The task is to find the biaxial strain in the (11-20) plane at which SiGe (P6_3mc) has a volume per atom of 21.3 Å³. A result within 0.1 Å³ counts. We use PET-OMAD-S in UPET. The available settings are -4.5, -3, -1.5 and 0 %. No values in between can be computed here.

First try: -4.5 %. This gives 20.1 Å³.

We are too low at the moment. Recall that stretching a crystal usually gives it more volume. This points us to -1.5 %, which gives 20.8 Å³.

A linear estimate from the last two runs puts the target near +0.6 %. We take the closest setting we have, 0 %. The result is 21.3 Å³.

That is within the tolerance, so the search ends.

The runs above are summarised below. Read the table from top to bottom to follow the order of work.

```
strain (%)	volume per atom (Å³)
-4.5	20.1
-1.5	20.8
0	21.3
```